## Finding the share of Mg replaced by Cu that gives MgO (rock salt) a chosen lattice parameter a

We look for the share of Mg replaced by Cu at which the lattice parameter a of MgO (rock salt) reaches 4.198 Å within 0.001 Å, and answer this with r2SCAN-L calculations in VASP 6.6.1. Only the settings 0, 25, 50, 75 and 100 % are open to calculation.

At 50 %, the first run yields 4.203 Å.

To find the direction from a value that is too high, we add a run at 0 %, which yields 4.194 Å.

Drawing a straight line through the last two results, we expect the target at about 22 %. The nearest setting, 25 %, yields 4.198 Å.

The result meets the target within the tolerance, and the search stops after three runs.